## Which of the films with (10-10) faces has the wanted ionisation energy

This search runs through 9 films with (10-10) faces, one calculation at a time, until one has an ionisation energy of 4.1 eV, within 0.1 eV. All calculations use LDA in SIESTA. Before these calculations, each structure was relaxed with another method, PBE. Earlier calculations already provide the band gap of each candidate, as listed below.

| candidate | crystal structure | film | band gap (eV) |
|---|---|---|---|
| Zn3Cd3TeSe3S2(10-10) | P31m | 18.9 Å | 1.261 |
| Sc2AlN3(10-10) | P-3m1 | 8.1 Å | 0.728 |
| SiC(10-10) | P6_3mc | 8.0 Å, H-capped | 2.698 |
| GaAs(10-10) | wurtzite | 10.5 Å | 0.879 |
| Rb2SnF6(10-10) | P-3m1 | 5.4 Å | 5.101 |
| HgTe(10-10) | P3_221 | 6.9 Å | 0.832 |
| ZnS(10-10) | P6_3mc | 11.1 Å | 0.819 |
| ZnSe(10-10) | wurtzite | 10.5 Å | 1.732 |
| MgO(10-10) | wurtzite | 5.7 Å | 2.953 |

In earlier results for films with (10-10) faces, the band gap and the ionisation energy have mostly risen together, so that a larger band gap meant a higher ionisation energy. The search follows this trend.

Starting with ZnSe(10-10), we find an ionisation energy of 5.9 eV. The result is above the target. Turning to a crystal with a smaller band gap, we pick Sc2AlN3(10-10) (0.728 eV) and get 4.0 eV. With 4.0 eV, Sc2AlN3(10-10) meets the target of 4.1 eV. The search took two runs.